**Crystals of two elements screened for a given mean nearest-neighbour distance**

Sought is a crystal among 11 crystals of two elements whose mean nearest-neighbour distance is 2.95 Å (within 0.04 Å). Candidates are calculated one after the other with rSCAN, using VASP. Known values of mean atomic mass for all candidates are given in the following table.

```
candidate           mean atomic mass (u)
SnO (rock salt)                    67.35
InNi3 (Cu3Au type)                 72.72
YIn (CsCl type)                   101.86
VMo3 (Fm-3m)                       84.70
IrMo (R-3m)                       144.09
CoSi (P2_13)                       43.51
SiO2 (C2)                          20.03
LaO (rock salt)                    77.45
MoSi2 (P6_222)                     50.71
InAg3 (Cu3Au type)                109.61
WO3 (ReO3 type)                    57.96
```

The candidates were chosen with the help of a trend seen in earlier results for crystals of two elements: where the mean atomic mass is higher, the mean nearest-neighbour distance is mostly larger as well.

For LaO, the first candidate, a mean nearest-neighbour distance of 2.57 Å is calculated.

Since the value is too low, a higher mean atomic mass is looked for. InAg3 (109.61 u) is chosen and gives 2.96 Å.

The target of 2.95 Å is met within the tolerance, so this crystal is the one that was looked for.